## Candidates from crystals of space group I-4 with a required band gap

The question here is which of 14 crystals of space group I-4 has a band gap of 2.06 eV, within 0.20 eV. The band gap is calculated one candidate at a time with r2SCAN in VASP. Before these calculations, all structures were relaxed with LDA.

The mean atomic mass of each candidate is already known and is listed in the following table.

```
candidate   mean atomic mass (u)
ZrSi5N8                     24.6
Ca2WMoO8                    40.7
Zn2SiGeP4                   44.4
SiGe5N8                     35.9
MgGeSn2N4                   48.8
In2HgTe4                   134.4
SrTiSnPbO6                  55.7
HfGe5N8                     46.7
Pd3P                        87.6
BaCaHfTiO6                  50.0
Be2SiSnN4                   27.6
Pd3Sb                      110.3
Ge5SnN8                     42.4
MgGePb2N4                   70.9
```

For crystals of space group I-4, previous results indicate that the band gap is mostly smaller where the mean atomic mass is higher. This trend is used to choose candidates.

1. We start with MgGeSn2N4, which gives 0.00 eV.
2. Since the value is too low, the next candidate is Be2SiSnN4, with a lower mean atomic mass of 27.6 u. Its result is 3.68 eV.
3. From a linear estimate through the last two results, the target lies near a mean atomic mass of 36.9 u. The closest remaining candidate is SiGe5N8, at 35.9 u, which gives 3.05 eV.
4. To bring the value down, we go to a higher mean atomic mass. The candidate HfGe5N8, at 46.7 u, gives 2.16 eV.

Since this is within the tolerance of the target, no further crystals need to be examined.